### A wanted band gap among crystals that contain zinc

Among 9 crystals that contain zinc, I want one whose band gap is 1.62 eV, within 0.06 eV. I run PBEsol in GPAW, one candidate after another. All structures had been relaxed with r2SCAN first.

The table gives the known mean atomic mass of every candidate.

```
candidate     structure  mean atomic mass (u)
Zn2GeSnAs4         Aem2                  77.7
ZnBeSe2          Pmn2_1                  58.1
ZnSnTeSe         P4/mmm                  97.7
Zn2Cd2Te2SeS       Pmm2                  90.2
ZnCd2HgTe4         P3m1                 125.1
Zn3Te2Se           C222                  88.4
ZnCd5Se6           C2/m                  91.8
ZnCu2GeTe4         Ama2                  96.9
Zn2AlCuS4         I-42m                  43.7
```

Previous results for crystals that contain zinc link mean atomic mass and band gap. Those with a higher mean atomic mass mostly have a smaller band gap, and I choose on that basis.

I begin with ZnSnTeSe and get a band gap of 0.00 eV. Too low a result was obtained, and the next candidate, Zn2AlCuS4, was picked for its lower mean atomic mass of 43.7 u. Its result is 1.58 eV. This crystal meets the target. Done after two runs.